### Tuning the strain normal to the plane of ZrTiPb2O6 (Pmm2) by biaxial strain in the (100) plane

The aim was to find the biaxial strain in the (100) plane at which ZrTiPb2O6 (Pmm2) has a strain normal to the plane of -0.40 %, to within 0.08 %, using PBEsol calculations in GPAW. The available runs are restricted to -1, -0.5, +0.5 and +1 %, and intermediate settings were not computed.

At -1 %, the starting point, the result is 0.76 %.
It is known that a crystal that is stretched in a plane usually gets thinner across it. As the value so far is too high, the search turned to -0.5 %, where the result was 0.38 %.
A straight line through the last two runs reaches the target at about +0.53 %. The nearest available setting is +0.5 %, which gives -0.39 %.
This is within the tolerance, which ends the search after three runs.